For Si2Ge3Sn (P3m1) I wanted the biaxial strain in the (0001) plane at which the volume per atom reaches 24.33 Å³, within 0.06 Å³. I searched for it with PBEsol calculations in the unnamed plane-wave code. Runs can be done at 0, +1, +2 and +3 % and at no other setting.

My first run was at 0 %. It gave 23.55 Å³.

The current value is too low. Stretching a crystal usually gives it more volume, so I chose +1 % as the next setting. It gave 23.92 Å³.

A linear estimate from the last two runs points to about +2.1 %. I used +2 %, the closest available setting, and it gave 24.30 Å³.

Since this lies within the tolerance, no further runs were needed. The search took three runs in total.